Calculations with PBEsol in GPAW were used to determine the strain along [100] under uniaxial stress for which HfSnS4 (Cmmm) reaches a transverse strain of -0.11 %, within 0.02 %. Calculations are available only at -1.5, -0.75, +0.75 and +1.5 %, so the answer is limited to these settings.

A first calculation at -0.75 % yields 0.11 %.

So far the result is too high. Because a crystal that is stretched in one direction usually shrinks across it, the search continued with +0.75 % and obtained -0.10 %.

With this the target of -0.11 % is met within the tolerance, and the search is complete.